The question is which of 9 crystals that contain indium has a mean nearest-neighbour distance of 2.2501 Å, within 0.0300 Å. The mean nearest-neighbour distance is calculated with PET-OMAD-S in UPET, one candidate at a time. For all candidates, the mean atomic mass is known in advance:

| candidate | structure | mean atomic mass (u) |
|---|---|---|
| ScAl2InN4 | R3m | 33.72 |
| In2Ag | antifluorite | 112.50 |
| In5Sb2AsP2 | Cm | 95.45 |
| YSc2In3N6 | Imm2 | 50.61 |
| GaIn4Sb3P2 | Cm | 95.62 |
| Al2In3AsN4 | R3m | 52.94 |
| LiGaInPt | F-43m | 96.64 |
| LiIn2Rh | Heusler | 84.87 |
| AlGa2InP4 | P-4m2 | 50.64 |

For crystals that contain indium, earlier results show that a higher mean atomic mass mostly goes with a larger mean nearest-neighbour distance, and this guides the choice.

For LiGaInPt, the first candidate, the mean nearest-neighbour distance comes out as 2.7358 Å. Since the result is too high, YSc2In3N6 is taken next, with its lower mean atomic mass of 50.61 u. It gives 2.2641 Å. With this value inside the tolerance, the search is complete after two runs.